# Determination of the strain along [0001] under uniaxial stress that gave Ti4AlCoN2 (P-6m2) the wanted mean nearest-neighbour distance

For Ti4AlCoN2 (P-6m2), the strain along [0001] under uniaxial stress was sought at which the mean nearest-neighbour distance equalled 2.248 Å to within 0.002 Å. All runs used r2SCAN in VASP 6.6.1. Only the settings -3, -1.5, 0, +1.5 and +3 % were available for runs.

Run one was done at 0 % and gave 2.230 Å. Because stretching a crystal usually moves its atoms apart, and because the value so far was too low, the search continued with +1.5 %. This run gave 2.239 Å. The last two runs, joined by a straight line, indicated about +3.0 %. At +3 %, the closest available, the result was 2.247 Å. The result met the target of 2.248 Å within the tolerance, so no further runs were made.